At which biaxial strain in the (0001) plane does the density of BiSbTe2S (R3m) come to 7.12 g/cm³, within 0.01 g/cm³? This was determined from LDA calculations in SIESTA. Within this study, runs can be made at -2, -1, 0, +1 and +2 % and at no other setting.

A first calculation at −1 % results in 7.22 g/cm³. At this stage the result was too high. It is known that stretching a crystal usually lowers its density, so +1 % was chosen next, giving 7.10 g/cm³.

Bracketed between −1 % and +1 %, the target was approached with a run at 0 %, which gives 7.16 g/cm³. The search ended without a match. Although the target of 7.12 g/cm³ falls between the results for 0 % and +1 %, which are adjacent settings, both lie outside the tolerance. Of the two, +1 % comes closest (7.10 g/cm³). A straight line between them reaches the target at roughly +0.7 %.

For completeness, the table below gives every run described above in chronological order.

| strain (%) | density (g/cm³) |
|---|---|
| −1 | 7.22 |
| 1 | 7.10 |
| 0 | 7.16 |